This section finds the share of As replaced by Sb that gives Al5As4P (Imm2) a lattice parameter b of 21.15 Å. The tolerance is 0.07 Å. PET-OMat-S calculations in UPET 0.3.1 are used. Only the settings 0, 25, 50, 75 and 100 % can be used.

A first calculation at 0 % yields 20.11 Å. The first run used a setting at one end of the range. Its result was too low. Only settings on one side remain, so the next run uses 50 %. It gives 20.78 Å. Drawing a straight line through the last two results gives about 78 %. At 75 %, the nearest setting, the result is 21.12 Å. That is close enough to 21.15 Å. No further runs are needed.